Among 13 crystals of space group P6/mmm, we search for one with a bulk modulus of 136.69 GPa within 7.00 GPa, calculating each candidate separately with PET-OMAD-S in UPET.

Earlier calculations give the following values of mean nearest-neighbour distance for the candidates.

```
candidate  mean nearest-neighbour distance (Å)
BaSrCd10                                  3.02
WMoO6                                     1.90
LaHg2                                     3.07
ScNbB4                                    2.01
Na2Tl                                     3.16
Mg3TiB8                                   1.99
SrLaGe4                                   2.80
SrGa2Pt3                                  2.67
HfTi3B8                                   1.95
KYAg10                                    2.84
NaSb3O9                                   2.01
Y3ZrB8                                    2.11
LaZn5                                     2.68
```

Among crystals of space group P6/mmm, earlier results show that the bulk modulus is mostly lower where the mean nearest-neighbour distance is larger. This rule guides the search.

For ScNbB4, the first candidate, the result is 214.80 GPa.

To bring the value down, SrGa2Pt3 is calculated (mean nearest-neighbour distance 2.67 Å, larger): 133.89 GPa.

With this crystal the search ends after two runs.